Calculations with PBEsol in VASP were used to determine at which biaxial strain in the (001) plane the band gap of CsCaI2Br (Pmmm) came to 3.609 eV, within 0.005 eV. Runs could be performed only at -2, -1, 0, +1 and +2 %.

A first run was made at +2 % and gave 3.416 eV. At the outermost setting the value was too low. This left the settings on one side only, and of these +1 % was taken next. It gave 3.494 eV. That step moved towards the target without reaching it, and a run further on, at 0 %, gave 3.554 eV. Drawing a straight line through the last two results placed the target near -0.9 %. The closest setting available was -1 %, and it gave 3.594 eV. Since the last step had not gone far enough, the search continued in the same direction to -2 %, which gave 3.618 eV. Although the target of 3.609 eV fell between the results for the neighbouring settings -2 % and -1 %, both missed it by more than the tolerance. The best of them was -2 %, which gave 3.618 eV. A linear estimate put the target at about -1.6 %.